Among 12 crystals of space group P2/m, I look for one whose mean nearest-neighbour distance is 2.46 Å within 0.02 Å. Each candidate gets its own PBEsol calculation in VASP. For every candidate, the mean atomic mass is known in advance and given below.

```
candidate    mean atomic mass (u)
CoNi3Sn4                    88.73
Ti3TaAl6Ni2                 50.32
CrNiPd2O4                   48.44
CuAgRu2                     93.39
InBi                       161.90
HfNb2MoN4                   64.53
Ni7Pd                       64.66
LaLuF6                      53.48
Ti6CN5                      30.77
ScGaN2                      35.67
La4S3O3                     69.98
YScInN3                     48.45
```

Earlier results for crystals of space group P2/m show that those with a higher mean atomic mass mostly have a larger mean nearest-neighbour distance. I use this to choose the next candidate.

The search begins with ScGaN2. Its mean nearest-neighbour distance is 2.11 Å. That is too low, so I take a crystal with a higher mean atomic mass next: La4S3O3, whose mean atomic mass is 69.98 u. It gives 2.54 Å. The straight line through the last two results crosses the target at a mean atomic mass near 63.60 u. The nearest candidate still open is HfNb2MoN4, with 64.53 u, and its result is 2.20 Å. Since this falls short, the next candidate should have a higher mean atomic mass. I choose Ni7Pd, at 64.66 u, and get 2.45 Å. That matches the target of 2.46 Å within the tolerance, and I stop after four runs.